At which biaxial strain in the (0001) plane does the volume per atom of InAg2Sn (P3m1) come to 21.663 Å³, within 0.030 Å³? Calculations with PET-MAD-S 1.6 in UPET are used to answer this. The available settings were limited to -1.6, -0.8, 0, +0.8 and +1.6 %.

With the setting at −1.6 %, the first result is 21.395 Å³. It is known that stretching a crystal usually gives it more volume. With the current value too low, this points to −0.8 %, and the result there is 21.564 Å³.

From a linear estimate through the last two runs, the target lies near −0.33 %, so the next run is at 0 %, the closest setting available. It gives 21.733 Å³. Since the target of 21.663 Å³ falls between the results for −0.8 % and 0 %, and no setting lies between these two, no run can meet the tolerance. Setting 0 % gives the closest value, 21.733 Å³. Interpolating linearly, the target would be reached at about −0.33 %.